Task: among 10 crystals of space group P4/mmm, find one with a Debye temperature of 297.83 K (tolerance 10.00 K). Method: MACE-MPA-0, in MACE 0.3.16, one candidate per run. Earlier calculations give the following values of mean nearest-neighbour distance for the candidates.

```
candidate  mean nearest-neighbour distance (Å)
TiNbN2                                   2.169
Li2MgHg                                  2.961
CoRuMo2                                  2.660
Mg2Co2N                                  2.114
SrSnPb2                                  3.526
SrCa2PbO                                 2.697
BaSn2PbO6                                2.243
Ta3Ru2W                                  2.756
Li2PbAsN                                 2.308
Sr2ScNbO6                                2.161
```

The choice is guided by earlier results for crystals of space group P4/mmm, in which those with a larger mean nearest-neighbour distance mostly have a lower Debye temperature.

For Sr2ScNbO6, the first candidate, the Debye temperature is 570.67 K. Too high. Next candidate, larger in mean nearest-neighbour distance: Li2MgHg (2.961 Å), with 202.83 K. Estimate (straight line, last two results): mean nearest-neighbour distance of 2.754 Å. Remaining candidate closest to it: Ta3Ru2W, 2.756 Å. Result: 300.03 K. The target is 297.83 K, and this crystal meets it. Total: three runs.